Calculations with PBEsol in VASP 6.6.1, one candidate at a time, should find which of 13 crystals that contain aluminium has a formation energy of −1.5654 eV/atom within 0.1000 eV/atom. The following table shows the mean atomic mass, known in advance for every candidate.

| candidate | mean atomic mass (u) |
|---|---|
| MnAl3O6 (R3) | 23.19 |
| Sc5Al2N7 (I-4m2) | 26.91 |
| NbAl10W (R-3) | 45.55 |
| AlRuBi2O6 (C2/m) | 64.20 |
| Al2Co2NiPt (P-4m2) | 70.93 |
| YSc2AlN4 (C2) | 32.73 |
| ScAlIn2O6 (R3) | 39.76 |
| Al2CdTe2Se2 (P1) | 82.79 |
| Ta3AlNi8 (R3m) | 86.61 |
| BaTiAl2O6 (I-42m) | 33.52 |
| Al5In3Sb8 (P3m1) | 90.84 |
| BaZrAl2O6 (R32) | 37.85 |
| Al5AsP4 (Cm) | 33.37 |

To choose among the candidates, the search uses what earlier results show for crystals that contain aluminium, namely that a higher mean atomic mass mostly comes with a higher formation energy.

For Al5AsP4, the first candidate, the calculated formation energy is −0.5439 eV/atom. This is too high, so the next candidate has a lower mean atomic mass: MnAl3O6, with 23.19 u. It gives −2.7245 eV/atom. A linear estimate gives a mean atomic mass of about 28.60 u. Sc5Al2N7 comes nearest among the remaining candidates, with 26.91 u, and its result is −1.5908 eV/atom. This value meets the target of −1.5654 eV/atom, so the search has found its crystal.